At which pressure does the density of Si3SnC2 (P3m1) reach 4.57 g/cm³, within 0.02 g/cm³? rev-vdW-DF2 calculations in VASP 6.6.1 are used to find out. Runs are restricted to 0, 2, 4 and 8 GPa, with no intermediate settings possible.

Starting from 0 GPa gives 4.19 g/cm³. The current value is too low. It is known that pressure raises the density. Accordingly, 2 GPa comes next and yields 4.36 g/cm³. By a linear estimate, the target lies at about 4.5 GPa. The next run uses 4 GPa, the nearest available, and gives 4.44 g/cm³. The last two runs, joined by a straight line, point to about 7.2 GPa. At 8 GPa, the nearest setting available, the result is 4.58 g/cm³. The tolerance is met, and the search concludes.

The table gives every run in the order of execution.

| pressure (GPa) | density (g/cm³) |
|---|---|
| 0 | 4.19 |
| 2 | 4.36 |
| 4 | 4.44 |
| 8 | 4.58 |